Selecting from crystals of space group Pm by Young's modulus

Using PET-OMat-S in UPET, we calculate the Young's modulus of 8 crystals of space group Pm one at a time until one comes to 45 GPa, within 7 GPa.

Earlier calculations give the following values of volume per atom for the candidates.

| candidate | volume per atom (Å³) |
|---|---|
| CoPt2IrSi4 | 14.26 |
| Pt3IrGe4 | 16.60 |
| Ge3PbTe2SeS | 27.54 |
| ZrWO5 | 14.39 |
| Si3Ge2PbC2 | 17.02 |
| Zn2Cd2Hg2Se3S3 | 26.15 |
| HfTa3Si4 | 15.78 |
| Al4NiPtIr2 | 13.94 |

We choose with a rule drawn from earlier results for crystals of space group Pm: a larger volume per atom mostly means a lower Young's modulus.

We start with Pt3IrGe4, whose Young's modulus comes out as 144 GPa. To bring the value down, we pick Ge3PbTe2SeS, whose volume per atom of 27.54 Å³ is larger. This yields 39 GPa. The search is therefore over: this crystal meets the requirement.